### Selecting from crystals that contain cadmium by band gap

Which of 9 crystals that contain cadmium has a band gap of 0.7 eV, to within 0.1 eV? We calculate the band gap with HSE03 in VASP 6.6.1, one candidate at a time. The atomic positions and cell shapes come from an earlier relaxation with r2SCAN. Before any calculation, we already know the mean atomic mass of each candidate, as listed below.

```
candidate,mean atomic mass (u)
ZnCdO2 (Pmn2_1),52.45
Cd4As2Se (P-6m2),96.92
BaCd2P2 (P-3m1),84.82
CdBi2O6 (Pmn2_1),69.60
Cs4CdNi3F12 (R-3m),52.41
ZnCd4HgSe5S (P1),95.21
ZnCdSe2 (Pmn2_1),83.93
HgCdTe2 (P4/mmm),142.05
Cd4Hg2Se5S (Cm),106.48
```

Among crystals that contain cadmium, a higher mean atomic mass has mostly gone together with a smaller band gap in earlier results, and this guides our choice.

First we calculate ZnCdO2 and find 1.4 eV. Too high, then, and so the next candidate should have a higher mean atomic mass. We take CdBi2O6 (69.60 u) and find 0.7 eV. The search is finished, since this crystal comes close enough to 0.7 eV. It took two runs.